Calculations with PBEsol in GPAW 26.7.0 were used to find the biaxial strain in the (001) plane giving BaZr2PbO6 (Pmm2) a density of 7.244 g/cm³, within 0.010 g/cm³. Runs were possible only at the following settings: -3, -2, -1 and 0 %.

At 0 %, the first run gave 7.131 g/cm³. The next setting, -1 %, was chosen on the side indicated by the fact that stretching a crystal usually lowers its density, as the value so far was too low. It gave 7.210 g/cm³. Still short of the target after a step in the right direction, the search continued to -2 %. It gave 7.273 g/cm³. The search stopped here with no setting inside the tolerance. The target, 7.244 g/cm³, lay between the results of the adjacent settings -2 % and -1 %, and neither was within the tolerance. Of the two, -2 % was closer, with 7.273 g/cm³. A straight line between the results met the target at about -1.5 %.